We want to find the biaxial strain in the (11-20) plane at which the strain normal to the plane of KNbO3 (R3m) comes to 0.79 %, to within 0.10 %, using AM05 calculations in SIESTA 5.4.2. The calculations can be done at -2, -1, +1 and +2 % and at no other settings.

At +1 %, the starting point, the result is -0.67 %. Our current value was too low. Physics helps here: a crystal that is stretched in a plane usually gets thinner across it. That fixes the side of the next setting, -1 %, and the run there gave 0.76 %. The value is within the tolerance, and we stopped the search at this point, after two runs in total.